The task is to find the pressure at which Ti2N (I4_1/amd) has a lattice parameter c of 8.634 Å, within 0.007 Å. The runs use PBEsol in VASP. Only the following settings are available: 0, 2.5, 5 and 7.5 GPa.

To begin, 0 GPa is tried, giving 8.775 Å. So far the result is too high, and pressure usually shortens the lattice parameters. This points to 2.5 GPa as the next setting. It gives 8.725 Å. From the last two runs, a linear estimate gives about 7.0 GPa. Of the settings available, 7.5 GPa is nearest: 8.630 Å. That result is close enough to the target of 8.634 Å, and the search stops after three runs.

For reference, here are all the runs in the sequence in which they were made.

| pressure (GPa) | c (Å) |
|---|---|
| 0 | 8.775 |
| 2.5 | 8.725 |
| 7.5 | 8.630 |